Target: a mean nearest-neighbour distance of 1.8983 Å for MgAl2SnO6 (R32), give or take 0.0020 Å. The setting to find is the pressure. Calculations are done with PBEsol in the unnamed code. The available settings are 0, 4, 8 and 12 GPa. There are no runs at any other setting.

First run, at 0 GPa: 1.9110 Å.

The value so far is too high. Since pressure usually brings the atoms closer together, the next setting to try is 4 GPa, on the side that this points to. It gives 1.8991 Å.

Inside the tolerance. The search finishes after two runs.